Solving for the biaxial strain in the (001) plane at which TiAlNi2 (Heusler) reaches a target mean nearest-neighbour distance

Task: find the biaxial strain in the (001) plane that brings the mean nearest-neighbour distance of TiAlNi2 (Heusler) to 2.5105 Å. The result may deviate by 0.0005 Å. We compute with MEAM in LAMMPS 22 Jul 2025. We can run the calculation at -1.6, -0.8, 0, +0.8 and +1.6 %, and at no other setting.

First run: at 0 %, the value is 2.5117 Å. The value so far is too high. We know that stretching a crystal usually moves its atoms apart. The next setting is therefore -0.8 %. It gives 2.5092 Å. The target 2.5105 Å lies between the results for -0.8 % and 0 %. No setting exists between these two. Neither result is within the tolerance. The best available is 0 %, giving 2.5117 Å. A line through both results meets the target at roughly -0.38 %.